# Which share of Co replaced by Rh gives the wanted Young's modulus for Al2CoRu (P4/mmm)

This search looks for the share of Co replaced by Rh that gives Al2CoRu (P4/mmm) a Young's modulus of 270.78 GPa. The tolerance is 0.60 GPa. Each run uses PET-OMat-S in UPET 0.3.1. Settings are fixed in advance. They are 0, 33.3, 66.7 and 100 %, and runs are possible at these only.

The search starts at 33.3 %. The result is 257.86 GPa.

Too low so far. To find the direction, the next run is at 0 %. The result is 257.59 GPa.

The last step went the wrong way. The next run is at 100 %, on the other side. It gives 270.45 GPa.

The result meets the target of 270.78 GPa within the tolerance. The search stops after three runs.